The biaxial strain in the (0001) plane at which ZnHgS2 (P3m1) reaches the wanted mean nearest-neighbour distance

The question was at which biaxial strain in the (0001) plane the mean nearest-neighbour distance of ZnHgS2 (P3m1) reaches 2.3704 Å, to within 0.0010 Å. I've tried to answer it with PET-OMAD-S+D3(BJ) calculations in UPET 0.3.1. Bear in mind that the only settings available for runs are -1.6, -0.8, 0, +0.8 and +1.6 %.

At 0 %, the starting point, the result was 2.3572 Å. So far the value had come out too low. As stretching a crystal usually moves its atoms apart, the sensible next step was +1.6 %, and that run gave 2.3704 Å. That falls within the tolerance, so no further runs were needed.